# Candidates for a target work function among films with (010) faces that contain germanium

This section searches 10 films with (010) faces that contain germanium for one with a work function of 4.63 eV to within 0.04 eV, calculating the work function of each candidate in turn with PBE in the unnamed plane-wave code.

The mean nearest-neighbour distance of each candidate, known from earlier calculations, is listed below.

```
candidate           crystal structure                     film  mean nearest-neighbour distance (Å)
Hf3CoPd2Ge3(010)                 Amm2                   17.7 Å                               2.5865
TiNbGe4(010)                     Amm2                    3.7 Å                               2.6205
Hf2W10Si15Ge3(010)                  –  12 Å, Hf at the surface                               2.5688
Ni2Pd2PtSi2Ge(010)                  –  12 Å, Pt at the surface                               2.3707
Ni2SiGe(010)                   P2_1/m                    6.8 Å                               2.2837
NiPtGe2(010)                        –  11 Å, Ge at the surface                               2.4484
TiNbSiGe(010)                      Cm                    7.2 Å                               2.5976
Ti3CoPd2Ge3(010)                 Amm2                   22.9 Å                               2.5038
Si5GeC2(010)                       Cm                    3.5 Å                               1.9015
Si6Ge2SnC3(010)                    Cm                   16.2 Å                               2.0430
```

In earlier results for films with (010) faces that contain germanium, mean nearest-neighbour distance and work function mostly move in opposite directions, with a larger mean nearest-neighbour distance corresponding to a smaller work function. Candidates are chosen accordingly. Starting with Hf3CoPd2Ge3(010) gives 3.69 eV. Too low. Moving to a smaller mean nearest-neighbour distance, Si6Ge2SnC3(010) (2.0430 Å) is calculated next and gives 4.74 eV. Too high. Moving to a larger mean nearest-neighbour distance, Ni2Pd2PtSi2Ge(010) (2.3707 Å) is calculated next and gives 4.94 eV. The result for Ni2Pd2PtSi2Ge(010) moved away from the target, against the rule of thumb. The mean nearest-neighbour distance is therefore not all that counts. The search continues. Since the result exceeds the target, the search turns to Hf2W10Si15Ge3(010), whose mean nearest-neighbour distance is larger, at 2.5688 Å. Its result is 4.11 eV. A straight line through the previous two results gives a mean nearest-neighbour distance of about 2.4447 Å for the target. Next is NiPtGe2(010) (2.4484 Å), the nearest remaining, with 4.64 eV. This is within the tolerance of the target, so this crystal is the one sought.